**Locating a prescribed ionisation energy among films with (100) faces**

Task: among 13 films with (100) faces, find one with an ionisation energy of 6.810 eV (tolerance 0.100 eV). Method: PBE+D3(BJ), in GPAW, one candidate per run. Structural relaxation was done separately, with PBEsol.

For each candidate, the band gap is already available from earlier calculations:

| candidate | crystal structure | film | band gap (eV) |
|---|---|---|---|
| Zn3Se2S(100) | Cmc2_1 | 17.6 Å | 2.01 |
| Ga2InAs2P(100) | Imm2 | 8.1 Å | 1.07 |
| GaInO3(100) | C2/m | 6.4 Å | 1.95 |
| GeSnO4(100) | P-42_1m | 9.2 Å | 1.54 |
| MgSiO3(100) | C2/m | 20.7 Å | 3.37 |
| Mg3H2Br2Cl2(100) | – | 7 Å, Br at the surface | 4.15 |
| SnO2(100) | rutile | 9.5 Å | 1.49 |
| Al5AsP4(100) | I-4 | 4.4 Å | 0.18 |
| Mg10Zn3Sn2O15(100) | – | 13 Å, Sn at the surface | 0.93 |
| Cu2GeSe3(100) | Imm2 | 4.0 Å | 0.54 |
| Mg4ZnO5(100) | – | 13 Å, Mg at the surface | 0.22 |
| SiGeO4(100) | Cmmm | 6.1 Å | 3.14 |
| Ga2O3(100) | C2/m | 11.9 Å | 2.19 |

For films with (100) faces, earlier results indicate that band gap and ionisation energy mostly rise together: a larger band gap usually means a higher ionisation energy. The next candidate is picked on this basis. For Ga2InAs2P(100), the first candidate, the ionisation energy is 5.008 eV. Since the last result is too low, the next candidate has a larger band gap: SiGeO4(100), at 3.14 eV, giving 8.056 eV. Linear estimate from the last two results: band gap about 2.29 eV. Closest remaining candidate: Ga2O3(100), at 2.19 eV. Result: 7.157 eV. The last two results, joined by a straight line, place the target near a band gap of 1.82 eV. GaInO3(100), with 1.95 eV, comes nearest and gives 6.836 eV. The result matches the target 6.810 eV, so this is the crystal looked for. The search stops after four runs.